## Finding the biaxial strain in the (010) plane that gives WSnO5 (Pm) the wanted band gap

For WSnO5 (Pm), we search for the biaxial strain in the (010) plane that gives a band gap of 1.536 eV within 0.040 eV, calculating each setting with r2SCAN in GPAW. Keep in mind that calculations are available only at 0, +0.75, +1.5 and +2.25 %, so the answer has to be one of these settings.

We start at 0 % and obtain 0.735 eV. A value that is too low at an extreme setting leaves only one direction open. Accordingly, +0.75 % was examined next, and it gave 0.958 eV. A linear estimate from the last two points puts the target near +2.69 %. We take the closest setting, +2.25 %, and obtain 1.544 eV. The target is met within the tolerance, and the search is complete.